Screening crystals that contain gallium by band gap

Calculations with PBE+D3(BJ) in CP2K 2026.2 are run on one candidate at a time to find which of 9 crystals that contain gallium has a band gap of 1.527 eV, within 0.100 eV. The crystal structures used here had already been relaxed with PBEsol before these calculations were run. The table below gives the mean atomic mass of each candidate, which was already known before the search began.

<table>
<tr><th>candidate</th><th>structure</th><th>mean atomic mass (u)</th></tr>
<tr><td>Al2Ga2Bi2Se9</td><td>Pbam</td><td>88.1</td></tr>
<tr><td>Al4GaAs2P3</td><td>P1</td><td>42.0</td></tr>
<tr><td>Ga3InP4</td><td>P3m1</td><td>56.0</td></tr>
<tr><td>GaInSbP</td><td>Pm</td><td>84.3</td></tr>
<tr><td>AlGa3O6</td><td>Cm</td><td>33.2</td></tr>
<tr><td>Al2GaInN4</td><td>Cm</td><td>36.8</td></tr>
<tr><td>AlGa4SbAs4</td><td>Cm</td><td>72.7</td></tr>
<tr><td>LaGaIn</td><td>P-6m2</td><td>107.8</td></tr>
<tr><td>AlGa2InO6</td><td>R3</td><td>37.7</td></tr>
</table>

Since earlier results for crystals that contain gallium show that those with a higher mean atomic mass mostly have a smaller band gap, the mean atomic mass served as a guide in choosing the next candidate.

For Al2Ga2Bi2Se9, the first crystal tried, the result is 0.489 eV. The result is too low. A crystal with a lower mean atomic mass is chosen next, namely Ga3InP4, with 56.0 u, and the calculation gives 0.896 eV. Since the value lies below the target, the search moves to a lower mean atomic mass and takes AlGa2InO6 (37.7 u), which yields 2.629 eV. A linear estimate from the last two results suggests a mean atomic mass of about 49.3 u. Among the crystals not yet calculated, Al4GaAs2P3 is the closest, at 42.0 u, and its result is 1.590 eV. This crystal is the one that was looked for, and the search stopped here.